In this exercise, the bulk modulus of 10 crystals that contain lithium is calculated candidate by candidate with PBEsol+D3 in SIESTA 5.4.2, until one is found at 22.3 GPa within 2.0 GPa. Earlier work has established the volume per atom of all candidates. The values are as follows.

```
candidate     structure  volume per atom (Å³)
LiInO2             R-3m                  10.8
Li2CdSnS4         I-42m                  21.7
Li2S           P6_3/mmc                  15.1
LiZnAs     half-Heusler                  16.5
LiAsI4             C2/m                  31.5
LiZnP      half-Heusler                  15.0
Li2S       antifluorite                  14.8
Li2S               Pnma                  13.7
LiInS2             R-3m                  18.1
LiAsBr4            C2/m                  25.1
```

The choice is guided by a tendency seen in earlier results for crystals that contain lithium: a larger volume per atom mostly goes with a lower bulk modulus.

Starting with Li2S (antifluorite), we obtain 46.7 GPa. This is too high, so a crystal with a larger volume per atom is taken next: Li2CdSnS4, with a volume per atom of 21.7 Å³. It gives 45.2 GPa. Since the value is too high, the next candidate should have a larger volume per atom. We choose LiAsBr4 (25.1 Å³), which gives 24.7 GPa. As the result is too high, we proceed to LiAsI4, whose volume per atom of 31.5 Å³ is larger. The calculation gives 22.5 GPa. The result matches the target of 22.3 GPa within the tolerance, so this is the crystal we were looking for.